A target transverse speed of sound among crystals of space group P2/m

Let's search 11 crystals of space group P2/m for one whose transverse speed of sound comes to 1.2 km/s, within 0.1 km/s, calculating one candidate at a time with MACE-MPA-0+D3(BJ) in MACE 0.3.16.

Earlier calculations have the volume per atom for all the candidates, listed below.

```json
[
  {"candidate": "BaSrP4O12", "volume per atom (Å³)": 11.3},
  {"candidate": "As4Te4SeS", "volume per atom (Å³)": 26.5},
  {"candidate": "Y2ScInN4", "volume per atom (Å³)": 13.1},
  {"candidate": "HfGeSn2O8", "volume per atom (Å³)": 11.7},
  {"candidate": "AlGa3InN5", "volume per atom (Å³)": 9.9},
  {"candidate": "Si3GeO8", "volume per atom (Å³)": 8.3},
  {"candidate": "NaSbTeSe", "volume per atom (Å³)": 27.8},
  {"candidate": "SrCaLi8B4O12", "volume per atom (Å³)": 10.3},
  {"candidate": "Sc2AlInN4", "volume per atom (Å³)": 10.8},
  {"candidate": "BaSrAs4O12", "volume per atom (Å³)": 13.3},
  {"candidate": "Al2GaInCu4O8", "volume per atom (Å³)": 11.3}
]
```

Earlier results for crystals of space group P2/m show that those with a larger volume per atom mostly have a lower transverse speed of sound, so we use that to choose.

Our first calculation is for SrCaLi8B4O12, which comes to 3.6 km/s. The result exceeds the target, and the search turns to a larger volume per atom. The choice is As4Te4SeS, at 26.5 Å³, which yields 1.2 km/s. This is the crystal that meets 1.2 km/s, and we stop.